Calculations with PBE+D3(BJ) in CP2K were used to find the strain along [111] under uniaxial stress at which CsPbBr3 (cubic perovskite) has a minimum direct gap of 1.524 eV, within 0.004 eV. Calculations are restricted to the settings -2.4, -1.6, -0.8 and 0 %, and no others can be run.

The search was started at 0 %, where 1.553 eV was obtained. Since the first run already used an extreme setting and its value came out too high, the search could only continue in one direction. The next run was made at -1.6 %, which gave 1.494 eV. A straight line through the last two results gives about -0.79 % for the target. The nearest available setting is -0.8 %, which gave 1.524 eV. This agrees with the target of 1.524 eV within the tolerance. In total, three runs were made.